Among 13 crystals of space group P3m1, I look for a net spin moment per atom of 0.80 μB within 0.04 μB. Each candidate is calculated in turn with PBE in VASP.

The table gives the mean nearest-neighbour distance of every candidate, as obtained in earlier calculations.

```
candidate,mean nearest-neighbour distance (Å)
Co2CuAg,2.5071
GdYO3,2.3020
Mn5PbTe5Se,2.7327
Co3Ag2Ru,2.5363
EuZnAlP2,2.5437
Mg2CdCo3O6,2.1415
Ce2LuScO6,2.2351
Co2AgRh,2.5241
MnZnS2,2.3865
ZrTiCrN3,2.1426
Fe6Si3Ge2Sn,2.4086
FePdPt,2.6410
TiCrMoN3,2.0925
```

In earlier results for crystals of space group P3m1, candidates with a larger mean nearest-neighbour distance mostly showed a larger net spin moment per atom. I choose the next candidate accordingly.

I start with Co2AgRh, whose net spin moment per atom comes out as 0.98 μB. With the result above the target, I move to Co2CuAg, whose mean nearest-neighbour distance of 2.5071 Å is smaller. The calculation gives 0.84 μB. The value agrees with 0.80 μB within the tolerance, so this crystal is the answer to the search.